For GaInO3 (P6_3/mmc), the share of In replaced by Sc is sought at which the mean nearest-neighbour distance equals 1.9759 Å to within 0.0010 Å. The calculations employ r2SCAN and were run in the unnamed plane-wave code. The available settings are limited to 0, 25, 50, 75 and 100 %, and calculations at intermediate values are not possible.

The initial run was made at 25 % and produced 1.9820 Å. The value exceeds the target, but from one run it cannot be told which way to go. A second calculation at 0 % was carried out for this reason and yielded 1.9876 Å. A straight line through the last two runs reaches the target at about 52 %. The nearest available setting is 50 %, which gave 1.9761 Å. The tolerance is met, and the search is accordingly closed.